# LaH2 (fluorite): finding the strain along [001] under uniaxial stress that gives a target minimum optical phonon frequency

At which strain along [001] under uniaxial stress does the minimum optical phonon frequency of LaH2 (fluorite) come to 783.66 cm⁻¹, within 0.40 cm⁻¹? We answered this with PBE calculations in SIESTA. Only -0.75, 0, +0.75 and +1.5 % are available as settings for the runs.

A first calculation at 0 % yields 785.63 cm⁻¹. The value is too high, and one run does not show which way to go. A run at +0.75 % gives 783.39 cm⁻¹. The result is close enough to 783.66 cm⁻¹, so no further runs were needed.